# The density of GaAgHg2Te4 (I-42m) as a function of biaxial strain in the (001) plane

The question considered here is the biaxial strain in the (001) plane at which GaAgHg2Te4 (I-42m) attains a density of 7.21 g/cm³, with a tolerance of 0.01 g/cm³. Calculations with PBEsol+D3(BJ), carried out in SIESTA, are used to answer it. Calculations are available only at -2.25, -1.5, -0.75 and 0 %.

A first calculation at 0 % yields 7.17 g/cm³. Because stretching a crystal usually lowers its density, a value that is too low points to -1.5 % as the next setting. This run gives 7.25 g/cm³.

A straight line through the last two runs reaches the target at about -0.75 %. The nearest available setting lies at -0.75 %, where the result is 7.21 g/cm³. This lies within the tolerance, and no further runs are required.

The runs described above are listed below in the order in which they were carried out.

| strain (%) | density (g/cm³) |
|---|---|
| 0 | 7.17 |
| -1.5 | 7.25 |
| -0.75 | 7.21 |